This search goes through 9 crystals of space group Cmmm to find one with a formation energy of -1.0282 eV/atom within 0.1000 eV/atom. The calculations use PBEsol in GPAW, one crystal at a time.

For all candidates, the mean atomic mass is known in advance. The values are as follows.

```
candidate,mean atomic mass (u)
Co2NiRu3,80
BiAsO4,58
La3AlFe2O9,47
Cu3Rh,73
TiIrO4,51
TiVSi2,39
BaSr2Ti3O9,40
MnAg3,95
Mn2AlB2,32
```

In earlier results for crystals of space group Cmmm, crystals with a higher mean atomic mass were mostly found to have a higher formation energy. This is taken into account when selecting the next candidate. Starting with TiIrO4, we obtain a formation energy of -1.9323 eV/atom. This is too low, so a crystal with a higher mean atomic mass is next: Cu3Rh, whose mean atomic mass is 73 u. It gives 0.0433 eV/atom. From a linear estimate through the last two results, the target lies near a mean atomic mass of 61 u. The closest remaining candidate is BiAsO4, at 58 u, which gives -1.0587 eV/atom. This is the crystal that was looked for, so the search ends here.